Suppose we need the effective hole mass of K3ICl2 (P-6m2) to be 0.80 mₑ, to within 0.02 mₑ. At which pressure does that happen? Calculations with r2SCAN in Quantum ESPRESSO can tell us. For the geometry, the structures were taken as relaxed earlier with LDA. In this tutorial, the only settings we can run are 0, 2, 4, 6 and 8 GPa.

Starting at 2 GPa, the result is 0.94 mₑ.

Since the result is too high and a single run cannot show the direction, we try 0 GPa next, which gives 1.06 mₑ.

Next, we draw a straight line through the last two points. It meets the target near 4.3 GPa, so we run at 4 GPa, the closest setting, and get 0.86 mₑ.

A straight line through the last two runs reaches the target at about 5.2 GPa. The nearest available setting is 6 GPa, which gives 0.80 mₑ.

Here the result matches the target of 0.80 mₑ within the tolerance, and the search ends.

To keep track of what we did, the next table gathers each run in the order it was made.

| pressure (GPa) | hole mass (mₑ) |
|---|---|
| 2 | 0.94 |
| 0 | 1.06 |
| 4 | 0.86 |
| 6 | 0.80 |